**Finding the pressure that gives Si2GeO6 (C222) the wanted volume per atom**

Calculations with VASP at the r2SCAN level are employed to determine the pressure at which the volume per atom of Si2GeO6 (C222) equals 10.008 Å³ within 0.200 Å³. Because runs can be performed only at 0, 5, 10 and 20 GPa, the discussion that follows is confined to these settings.

At 0 GPa, the initial calculation yields 14.522 Å³. The result so far was too high, and since pressure lowers the volume per atom, the next run used 10 GPa, which gave 13.444 Å³.

Moving in the right direction without yet reaching the target, the search proceeds to 20 GPa, where the result is 9.950 Å³. The result is therefore close enough to the target, and the search concluded after three runs. Between the calculated settings, exactly 10.008 Å³ would correspond to roughly 19.83 GPa.